Which of 12 crystals of space group I4_1/amd has a density of 7.5 g/cm³, within 0.3 g/cm³? We compute the density one candidate at a time with LDA in VASP 6.6.1. Each candidate with its known mean atomic mass:

```
candidate  mean atomic mass (u)
TiAl2                      33.9
SiGeO4                     27.5
Bi                        209.0
In                        114.8
NbO2                       41.6
LiAgCl2                    46.4
LiAgF2                     38.2
Sn                        118.7
MgCuO2                     30.0
TiO2                       26.6
W2N                       127.2
Ti2N                       36.6
```

For crystals of space group I4_1/amd, earlier results mostly pair a higher mean atomic mass with a higher density, and this guides the search. We start with TiAl2, which gives 3.7 g/cm³. Since the value is too low, we pick In with its higher mean atomic mass (114.8 u) and obtain 7.5 g/cm³. This lies close enough to the target of 7.5 g/cm³, which makes this crystal the answer.